Which of the films with (110) faces that contain niobium has the wanted surface energy

This search covers 11 films with (110) faces that contain niobium. The target is a surface energy of 2.071 J/m², within 0.030 J/m², and each candidate gets its own PBE run in VASP.

Here is the mean nearest-neighbour distance of each candidate, taken from earlier calculations.

\begin{tabular}{lrrr}
\hline
candidate & crystal structure & film & mean nearest-neighbour distance (Å) \\
\hline
Nb3W(110) & Fm-3m & 9.2 Å & 2.738 \\
HfNbC2(110) & P4/mmm & 4.6 Å & 2.197 \\
Nb2WMo2(110) & C2/m & 8.5 Å & 2.638 \\
TiNbSi4(110) & F222 & 8.3 Å & 2.513 \\
Nb(110) & bcc & 11.7 Å & 2.800 \\
ScNbSi2(110) & Pmn2\_1 & 9.8 Å & 2.536 \\
Ta2NbSiC2(110) & I4mm & 8.7 Å & 2.195 \\
NbC(110) & zinc blende & 5.1 Å & 2.037 \\
TiNbRu2(110) & Heusler & 8.8 Å & 2.623 \\
HfTaNbC3(110) & I4mm & 9.1 Å & 2.170 \\
NbP(110) & I4\_1md & 4.7 Å & 2.501 \\
\hline
\end{tabular}

In films with (110) faces that contain niobium, a higher surface energy mostly goes with a larger mean nearest-neighbour distance, according to earlier results. This guides the search.

For HfTaNbC3(110), the first candidate, the surface energy is 1.423 J/m². Below target. TiNbRu2(110) has a larger mean nearest-neighbour distance, 2.623 Å, and gives 2.099 J/m². The result meets the target of 2.071 J/m², so this is our crystal.